Choosing the share of Ga replaced by In for GaN (wurtzite) to reach a set lattice parameter c

This search looks for the share of Ga replaced by In that brings the lattice parameter c of GaN (wurtzite) to 5.24 Å, with a tolerance of 0.02 Å, using PBEsol calculations run in the unnamed plane-wave code. The calculations are restricted to the following settings: 0, 12.5, 50, 75 and 100 %.

The initial setting is 0 %, and it gives 5.19 Å. Since the value from the first run is too low and that run already used the end of the range, every remaining candidate lies on one side. The next candidate, 50 %, gives 5.45 Å. Based on a linear estimate through the last two runs, the target should lie at about 10 %. At 12.5 %, the nearest available setting, the result is 5.25 Å. This is within the tolerance, and the search ends with three runs in total.